The uniaxial stress of MoSeS (P-6m2) is to be brought to 0.23 GPa, within 0.05 GPa, by adjusting the strain along [0001] under uniaxial stress. Each run is a SevenNet-l3i5+D3(BJ) calculation in SevenNet. Results can be obtained at -1, -0.5, +0.5 and +1 % and at no other setting.

At +1 %, the starting point, the result is 0.50 GPa. The value so far is too high. Since more stretching needs more tensile stress, the next setting is +0.5 %, which gives 0.26 GPa. This falls within the tolerance of the target, so the search ends.